**Which of the crystals that contain copper has the maximum zone-centre phonon frequency without LO shift we want**

Calculations with PBEsol in VASP 6.6.1, made one candidate at a time, are used to find which of 12 crystals that contain copper reaches a maximum zone-centre phonon frequency without LO shift of 537.9 cm⁻¹, within 10.0 cm⁻¹.

The candidates and their known values of mean atomic mass are these:

```
candidate  structure  mean atomic mass (u)
CuRu5          P-6m2                 94.82
CuSi       CsCl type                 45.82
HfZnCu2S4      I-42m                 62.40
TiCu2Pt      Heusler                 92.51
CuO         P4_2/mnm                 39.77
YCu5          P6/mmm                 67.77
MgCuSe2        P-6m2                 61.45
Be2InCuS4      I-42m                 40.58
TiGaCu2      Heusler                 61.17
NiCuSn        I4/mmm                 80.32
CoNi2Cu         Pmm2                 59.97
TiAl2Cu       P4/mmm                 41.34
```

Earlier results for crystals that contain copper show that those with a higher mean atomic mass mostly have a lower maximum zone-centre phonon frequency without LO shift, which helps to guide the choice. Beginning with CuSi, we obtain a maximum zone-centre phonon frequency without LO shift of 158.8 cm⁻¹. Too low, so we turn to a lower mean atomic mass, choosing CuO (39.77 u), which gives 539.8 cm⁻¹. This is the crystal being sought, so the search ends here.